My aim was to find a crystal among 9 sheets that contain bromine with an electron affinity of 5.7 eV, allowing a deviation of 0.1 eV. Each candidate was calculated separately with PBE in GPAW.

For each candidate, the mean nearest-neighbour distance is known from earlier calculations, as shown in the following table.

```
candidate   mean nearest-neighbour distance (Å)
Cd2SnBr6                                   2.84
TiCdBrCl5                                  2.42
MgCdHg2Br8                                 2.77
Hg2SnBr6                                   2.87
PbBr2                                      3.08
ZnGeBr6                                    2.54
TaInP2Br2                                  2.56
Zn2SnBr6                                   2.67
Pb3Br4Cl2                                  3.00
```

Among sheets that contain bromine, a larger mean nearest-neighbour distance mostly goes with a smaller electron affinity, according to earlier results. This helped me decide which candidate to try.

The first candidate I calculated was Hg2SnBr6, and its electron affinity came out as 4.8 eV. The value was too low. I therefore picked TaInP2Br2, with a smaller mean nearest-neighbour distance of 2.56 Å, and got 5.4 eV. To bring the result up, I went to TiCdBrCl5, which has a smaller mean nearest-neighbour distance (2.42 Å). Its result was 5.7 eV. So this is the crystal I was searching for, and I stopped at this point.